Which of these 10 crystals of space group P4mm that contain tungsten has a volume per atom of 15.1 Å³, within 0.1 Å³? We find out by calculating volume per atom for one candidate after another with PBEsol in Quantum ESPRESSO.

We start from the mean atomic mass of each candidate, which is already known:

```
candidate  mean atomic mass (u)
TiPtRuW                  131.96
NbW2Mo                   139.13
W3MoO12                   52.47
TiTaW2                   149.12
HfV2WN2                   82.04
HfWMo2N2                  97.04
Re2WMoO12                 52.76
WSiGe                     94.85
BaSrWMoO6                 60.07
TiCuAgW                  100.78
```

For crystals of space group P4mm that contain tungsten, a higher mean atomic mass has mostly gone with a larger volume per atom in earlier results, so that's a useful guide here.

We begin with TiTaW2 and get a volume per atom of 16.1 Å³. The value being too high, the search turns to NbW2Mo, which has a lower mean atomic mass (139.13 u). Its calculated value is 16.0 Å³. Too high. Next is TiPtRuW, whose mean atomic mass is lower at 131.96 u, and it gives 15.1 Å³. So this is the crystal we were looking for.